## Finding the biaxial strain in the (0001) plane that gives ZnGeN2 (R-3m) its wanted mean nearest-neighbour distance

The task: find the biaxial strain in the (0001) plane that gives ZnGeN2 (R-3m) a mean nearest-neighbour distance of 2.0655 Å, within 0.0010 Å. We use PBEsol in ABINIT 10.8.3. The available runs use -1, -0.5, 0, +0.5 and +1 %, and nothing lies in between.

The first run, at 0 %, gives 2.0768 Å. The current result is too high. Since stretching a crystal usually moves its atoms apart, the next run moves to −1 %, which gives 2.0657 Å. With this value inside the tolerance, no further run is needed.